For Ga5As3P2 (Imm2), the share of Ga replaced by In is varied until the mean nearest-neighbour distance lies within 0.01 Å of 2.47 Å. The mean nearest-neighbour distance at each setting is calculated with PBEsol in VASP. Runs are available only at 0, 40, 60, 80 and 100 %.

At 80 %, the starting point, the result is 2.50 Å.

The result is above the target. To learn the direction, a run at 60 % follows, which gives 2.47 Å.

This is within the tolerance, and the search ends.